Screening crystals of space group Pmm2 by lattice thermal conductivity at 300 K

Using PBEsol in VASP 6.6.1, we calculate the lattice thermal conductivity at 300 K of 12 crystals of space group Pmm2 one at a time until one reaches 9.23 W/(m K), within 0.90 W/(m K). The mean atomic mass is known for all candidates. The table collects it.

```
candidate  mean atomic mass (u)
GaIn3Sb4                    113
Zn3CdTe4                    102
Ga4SbAsP2                    67
Al3InN4                      31
Al3InAs4                     62
AlInSbP                      74
SrTi2PbO6                    49
Al3InP4                      40
Hg4SeS3                     122
Al3InSb4                     85
BeCdTeSe                     82
GaIn5SbP5                    77
```

Earlier results for crystals of space group Pmm2 show that those with a higher mean atomic mass mostly have a lower lattice thermal conductivity at 300 K. We use this to guide the choice.

We start with Hg4SeS3, whose lattice thermal conductivity at 300 K comes out at 1.00 W/(m K).

Since the value lies below the target, we move to a lower mean atomic mass and take GaIn3Sb4, at 113 u. It yields 9.32 W/(m K).

The result lies within the tolerance of the target, which makes this the crystal we seek.